We want the strain along [010] under uniaxial stress at which HfTi3O8 (Cmmm) has a volume per atom of 11.29 Å³, give or take 0.01 Å³. I used PBE in CP2K to find it. The runs are limited to -1.5, -0.75, 0, +0.75 and +1.5 %.

Starting at 0 %, I got 11.15 Å³.
Right now the value is too low. Since stretching a crystal usually gives it more volume, I moved to +1.5 %. The value there is 11.29 Å³.
That is within the tolerance, so the search stops here.